The target is a band gap of 3.02 eV for Mg2TeS (Cm), with a tolerance of 0.04 eV. The setting varied is the thickness of a film with (010) faces. Each run uses PBE in Quantum ESPRESSO 7.5. Calculations are available only at 4.3, 6.5, 8.7 and 10.8 Å.

A first calculation at 6.5 Å yields 2.44 eV. The value so far is below the target. The direction of change is not yet known. A second run at 8.7 Å gives 2.37 eV.

The last step went the wrong way. The next run is at 4.3 Å, on the other side. It gives 3.00 eV. The target of 3.02 eV is reached within the tolerance. The search ends after three runs.